At which biaxial strain in the (0001) plane does the minimum direct gap of HgPbTe2 (R3m) reach 0.67 eV, within 0.02 eV? r2SCAN+D3(BJ) calculations in VASP answer this. Calculations are available only at the following settings: 0, +1.2, +2.4 and +3.6 %.

At 0 %, the first run yields 0.90 eV. A value that is too high at an extreme setting leaves one direction open. The search moves to +2.4 %, which gives 0.72 eV.

A straight line through the two latest runs gives about +3.1 %. Rounded to the nearest setting, +3.6 %, the run yields 0.61 eV. The search ends without a setting that meets the target. The settings +2.4 % and +3.6 % are adjacent, and their results enclose 0.67 eV, yet both lie outside the tolerance. Of the two, +2.4 % comes closest with 0.72 eV. Interpolating linearly gives about +2.9 %.